**Pressure required for a given Fermi velocity of TaNbSi2 (R-3m)**

At what pressure does the Fermi velocity of TaNbSi2 (R-3m) equal 5.66 ×10⁵ m/s to within 0.02 ×10⁵ m/s? This is determined by r2SCAN calculations in VASP 6.6.1. The atomic positions and cell shapes come from an earlier relaxation with PBEsol. Runs can be performed at 0, 5, 10 and 20 GPa, and at no other setting.

The search begins at 0 GPa, where the value obtained is 5.31 ×10⁵ m/s. An extreme setting was used first and gave a value below the target. The search is thus confined to the settings on the opposite side, of which 10 GPa is taken next. It yields 5.51 ×10⁵ m/s. Assuming a straight line through the last two results, the target lies near 17.5 GPa. The run is made at the closest available setting, 20 GPa, and gives 5.67 ×10⁵ m/s. The tolerance is met, and no further runs are needed. The search took three runs.

Every run from the preceding description appears in the table below, in sequence.

<table>
<tr><th>pressure (GPa)</th><th>mean Fermi velocity (×10⁵ m/s)</th></tr>
<tr><td>0</td><td>5.31</td></tr>
<tr><td>10</td><td>5.51</td></tr>
<tr><td>20</td><td>5.67</td></tr>
</table>